We want to find the biaxial strain in the (001) plane at which Si3Sn (P-4m2) has an in-plane stress of -2.1 GPa, give or take 0.2 GPa. To find it, we run PBE in CP2K. We can only run the calculation at a fixed set of settings, namely -1.6, -0.8, +0.8 and +1.6 %.

We start at -0.8 % and get -1.1 GPa.

The current value is too high. It is known that more stretching needs more tensile stress. Following that, the next setting is -1.6 %, with a result of -2.2 GPa.

Since this is within the tolerance of the target value, there is no need for another run.